Identification of a crystal with a given mean nearest-neighbour distance among crystals that contain bismuth

Calculations with r2SCAN in the unnamed code are used to find, among 14 crystals that contain bismuth, one with a mean nearest-neighbour distance of 2.190 Å within 0.050 Å. Each calculation treats a single candidate. Known values of the mean atomic mass for the candidates are as follows.

| candidate | mean atomic mass (u) |
|---|---|
| Pb2Bi (P6/mmm) | 207.79 |
| RuPbBi2O6 (Pmm2) | 82.22 |
| KLiBi2O6 (R3m) | 56.00 |
| NaBi4IO6 (P6/mmm) | 90.15 |
| K3Li3Bi2 (P-6m2) | 69.51 |
| BiVO4 (Pbcn) | 53.99 |
| Al2In2BiP3 (Amm2) | 73.19 |
| NbBiO4 (Cmc2_1) | 60.98 |
| K3Au3Bi2 (P-6m2) | 140.77 |
| YSc8Ga2BiN12 (C2/m) | 40.21 |
| Bi4IBr3O4 (Pm) | 105.54 |
| Ta2Bi3N3O4 (I-4m2) | 91.24 |
| LiIn2BiSe2 (I-4m2) | 100.58 |
| K3Ag3Bi2 (P-6m2) | 107.36 |

Among crystals that contain bismuth, a higher mean atomic mass has mostly gone with a larger mean nearest-neighbour distance in earlier results, and the choice is made accordingly.

For RuPbBi2O6, the first candidate, the calculation gives 2.064 Å. Since the value is too low, the search moves to a higher mean atomic mass and takes Ta2Bi3N3O4 (91.24 u), which yields 2.156 Å. This crystal is therefore the one sought, and the search ends.